This example shows how to search for the thickness of a film with (010) faces that brings the band gap of Ag2Se (Cmcm) to 1.359 eV, within 0.040 eV. Each run is a PBEsol calculation in VASP. Each calculation has to use one of the settings listed here: 3.9, 7.8, 11.6 and 15.5 Å.

The first run, at 15.5 Å, gives 0.615 eV. Our first run sat at one end of the range of settings, and the value it gave was too low. The only way forward is towards the other end, so we try 11.6 Å next and obtain 0.743 eV. The last step went the right way but not far enough, so we go further, to 3.9 Å. This gives 1.363 eV. The result is close enough to the target value of 1.359 eV, so no further runs are needed.

The table below lists every run described above, in the order in which they were carried out.

```
thickness (Å)  band gap (eV)
15.5                   0.615
11.6                   0.743
3.9                    1.363
```